Using MACE-MPA-0+D3(BJ) in MACE, the share of Si replaced by Ge is varied until the mean nearest-neighbour distance of SiO2 (P4_12_12) lies within 0.01 Å of 1.70 Å. Runs are possible at 0, 25, 50, 75 and 100 % only, so the answer has to be one of these settings.

A first run is made at 0 % and gives 1.63 Å. With the first setting already at the limit of the range and its result too low, every remaining candidate lies on one side. Next in line is 50 %, with a result of 1.66 Å.

That step was in the right direction yet too small. Going further, to 75 %, gives 1.71 Å. That result lies close enough to 1.70 Å, so no further run is needed. Exactly 1.70 Å would, by interpolation between the runs, correspond to about 70.0 %.